The Debye temperature should be 449.3 K, within 20.0 K. Candidates: 11 crystals of two elements, calculated in turn with PBEsol in GPAW. Earlier calculations give the mean nearest-neighbour distance of each candidate:

| candidate | mean nearest-neighbour distance (Å) |
|---|---|
| PdBi2 (I4/mmm) | 2.9531 |
| MnRh (CsCl type) | 2.5948 |
| NiPt (P4/mmm) | 2.5974 |
| V2Ga (I4/mmm) | 2.5602 |
| TiMo2 (I4/mmm) | 2.6783 |
| OsB2 (P6_3/mmc) | 1.9695 |
| W4C3 (Cmmm) | 2.1438 |
| NbW3 (Cmmm) | 2.7256 |
| Li3As (Cu3Au type) | 2.7815 |
| Cs3Rb (Fm-3m) | 5.0872 |
| Al3Cu (P4/mmm) | 2.6375 |

Earlier results for crystals of two elements show that those with a larger mean nearest-neighbour distance mostly have a lower Debye temperature. This guides the choice of the next candidate.

Run 1, Li3As: 354.9 K. Too low, so a crystal with a smaller mean nearest-neighbour distance is next: W4C3 (mean nearest-neighbour distance 2.1438 Å). It gives 530.7 K. From the last two results on a straight line, the target lies at about 2.4391 Å in mean nearest-neighbour distance. The run on V2Ga (2.5602 Å) gives 503.4 K. Too high. NbW3, whose mean nearest-neighbour distance is 2.7256 Å, is larger in mean nearest-neighbour distance and gives 368.7 K. To bring the value up, MnRh is chosen for its smaller mean nearest-neighbour distance (2.5948 Å). Result: 436.5 K. That is within the tolerance around the target of 449.3 K, so this crystal is the answer. The search took five runs.